Calculations with r2SCAN, run in VASP 6.6.1, were used to find the share of Mg replaced by Be that brings the lattice parameter a of MgSe (zinc blende) to 5.184 Å, allowing a deviation of 0.040 Å. For this question the available runs cover 0, 25, 75 and 100 % only.

The search begins at 25 %, where the result is 5.747 Å.

This is too high, and since a single run does not show which way to go, a second one is made at 100 %, giving 5.167 Å.

The result lies within the allowed deviation from the target, so the search ends after two runs.

By interpolation, a setting of about 97.8 % would give exactly 5.184 Å.